At what biaxial strain in the (100) plane does KSbO3 (Pnma) have a density of 5.698 g/cm³, within 0.020 g/cm³? PBEsol runs in VASP are used to find out. The available settings are -2.4, -1.2, 0, +1.2 and +2.4 %, and nothing in between can be run.

Starting at 0 % yields 5.489 g/cm³. So far the result is too low, and stretching a crystal usually lowers its density. That points to -2.4 %, which gives 5.689 g/cm³. That is within the tolerance of the target, so the search ends.